## Progress on a search of crystals of space group P4/mmm by volume per atom

Which of the 9 crystals of space group P4/mmm reaches a volume per atom of 10.4 Å³, within 0.6 Å³? We answer this by calculating candidates one at a time with PBE in CP2K. Below is the mean atomic mass of each candidate, which is available before any of the new calculations.

```
candidate   mean atomic mass (u)
NaLaTi2Se6                 73.15
InPt5Pb                   185.35
HfRuN2                     76.89
HfTeH2                     77.03
Ba2SbI                    130.83
BaSr2Hf3O9                 66.14
TaCu2Ru                   102.28
TiTaRu2                   107.74
ZrAl2PbO6                  44.84
```

Earlier results for crystals of space group P4/mmm show that those with a higher mean atomic mass mostly have a larger volume per atom. We use this to guide the choice of candidates.

A first run for BaSr2Hf3O9 yields 14.3 Å³. Too high. We therefore moved to a lower mean atomic mass and took ZrAl2PbO6, with 44.84 u. It yields 10.5 Å³. This is within the tolerance, so this crystal is the one sought.